# Selecting a crystal by effective hole mass from crystals of space group P-3m1 that contain sulfur

Which of 9 crystals of space group P-3m1 that contain sulfur comes to an effective hole mass of 0.584 mₑ, within 0.010 mₑ? Calculations with r2SCAN in the unnamed plane-wave code, made one candidate at a time, answer this. For each candidate, the band gap was already available from earlier calculations. These values are as follows.

| candidate | band gap (eV) |
|---|---|
| CaCu2S2 | 1.62 |
| CdPb2SeS2 | 0.91 |
| MgPb2S3 | 0.73 |
| Ba3SeS2 | 2.45 |
| HgPb2SeS2 | 0.45 |
| MgPb2SeS2 | 0.63 |
| Sr2MgS3 | 2.93 |
| Mg2PbSe2S | 1.39 |
| ScGa2InS6 | 0.37 |

Earlier results show a tendency among crystals of space group P-3m1 that contain sulfur: a larger band gap mostly goes with a larger effective hole mass. This served as a guide for the choice. A first calculation for CdPb2SeS2 gave 0.479 mₑ. This is too low, so I turned to a crystal with a larger band gap: CaCu2S2, whose band gap is 1.62 eV. It gave 0.480 mₑ. The value was too low. Ba3SeS2 has a larger band gap (2.45 eV) and gave 0.621 mₑ. The search produced no crystal with the desired property. The closest value, 0.621 mₑ, was obtained for Ba3SeS2. According to the computed results and the selection rule, a suitable crystal should have a band gap between 1.62 eV and 2.45 eV, but none of the candidates still untried has a band gap in that range.